Selection of crystals that contain gallium by Fermi velocity

This memo describes a search among 9 crystals that contain gallium for one with a Fermi velocity of 8.978 ×10⁵ m/s, within 0.300 ×10⁵ m/s. Candidates are calculated one by one with PW91 in VASP. The crystal structures used here had previously been relaxed with PBEsol.

The mean atomic masses of the candidates are known beforehand and are tabulated below.

```
candidate	structure	mean atomic mass (u)
GaTlSeO	Pmm2	92.3
CsGaSeO	Pmm2	74.4
KGaSeO	Pmm2	50.9
GaInAs2	P4/mmm	83.6
GaCu2Bi	P-6m2	101.4
Nb2GaRh	Pmmm	89.6
RbGaSeO	Pmm2	62.5
SrAlGa	P-6m2	61.4
Ga2Cu	antifluorite	67.7
```

For crystals that contain gallium, earlier results indicate that the Fermi velocity is mostly higher where the mean atomic mass is higher. This trend is used to select the next candidate.

Starting with GaCu2Bi, the calculation yields a Fermi velocity of 10.582 ×10⁵ m/s.

With the result too high, a candidate with a lower mean atomic mass is selected, namely GaTlSeO at 92.3 u. It yields 8.888 ×10⁵ m/s.

The search is therefore complete, with this crystal as the result after two runs.